Target volume per atom: candidates from crystals of two elements

We are looking for a crystal with a volume per atom of 35.07 Å³, give or take 1.00 Å³, among 11 crystals of two elements. Each candidate is calculated in turn with revPBE+D4, using the unnamed plane-wave code. Below, for each candidate, is its mean atomic mass, which is known beforehand.

```
candidate    structure  mean atomic mass (u)
MoSe2         P6_3/mmc                    85
CdS        zinc blende                    72
CsI          CsCl type                   130
AlRu         CsCl type                    64
ZrC          rock salt                    52
BaSi2        CdI2 type                    64
AlN        zinc blende                    20
TiC          rock salt                    30
TlBr         CsCl type                   142
HfB2            P6/mmm                    67
TaSi2           P6_422                    79
```

Among crystals of two elements, a higher mean atomic mass has mostly gone with a larger volume per atom in earlier results. The search uses this as a guide.

1. We begin with TaSi2. Its volume per atom is calculated as 14.23 Å³.
2. Below target, hence a candidate with a higher mean atomic mass: TlBr, with 142 u, giving 35.46 Å³.

TlBr gives 35.46 Å³, close enough to 35.07 Å³. Search closed after two runs.